Calculations with PBE0@PBE in GPAW 26.7.0 were used to determine at which number of layers the band gap of PbO (P4/nmm) comes to 4.317 eV, within 0.070 eV. The crystal structures used here had been relaxed beforehand with rev-vdW-DF2. Runs are available at 1, 2, 3 and 5 layers and at no other settings, which means the setting in question can only be one of these.

Starting at 5 layers, the calculation gives 2.949 eV. With the first run placed at an extreme setting and its result too low, the remaining choices all lay on one side of it. The search therefore continued with 3 layers, and the result there was 3.187 eV. The result moved toward the target without reaching it, so the search goes on to 1 layer, where the value is 4.339 eV. That is close enough to 4.317 eV to fall within the tolerance, and no further runs were needed.